### Screening crystals that contain bromine by band gap

The question: which of 10 crystals that contain bromine has a band gap of 1.2 eV, within 0.1 eV? The band gap is calculated with r2SCAN in VASP, for one candidate at a time. From earlier calculations we have the formation energy of all candidates. The table lists them.

| candidate | structure | formation energy (eV/atom) |
|---|---|---|
| K2BrCl | Cm | −2.1472 |
| Cs2V2I3Br3 | P-6m2 | −1.5596 |
| RbHgBr3 | cubic perovskite | −1.2122 |
| Ca6Sb3Br2Cl | P31m | −1.6541 |
| Li6VBr4Cl4 | I4/mmm | −1.8729 |
| K2WBrCl5 | I4mm | −1.4810 |
| Ag3SBr | R3 | −0.2832 |
| K6Br4O | R-3c | −1.8458 |
| Cs2CdPbBr5Cl | Pmmm | −1.5991 |
| CsSnIBr2 | P4/mmm | −1.3622 |

We use a rule from earlier results for crystals that contain bromine. A higher formation energy usually comes with a smaller band gap. This guides the choice.

The first candidate is K6Br4O. Its band gap comes out at 2.2 eV.

A higher formation energy should bring the value down. So we try K2WBrCl5, at −1.4810 eV/atom. The result is 0.0 eV.

Drawing a straight line through the last two results suggests a formation energy of about −1.6800 eV/atom. Next is Ca6Sb3Br2Cl, which comes nearest with −1.6541 eV/atom. It returns 1.9 eV.

A straight line through the last two results puts the target at a formation energy of about −1.5903 eV/atom. Of the candidates left, Cs2CdPbBr5Cl comes nearest, at −1.5991 eV/atom, and it gave 1.2 eV.

This crystal meets the target of 1.2 eV. The search is complete.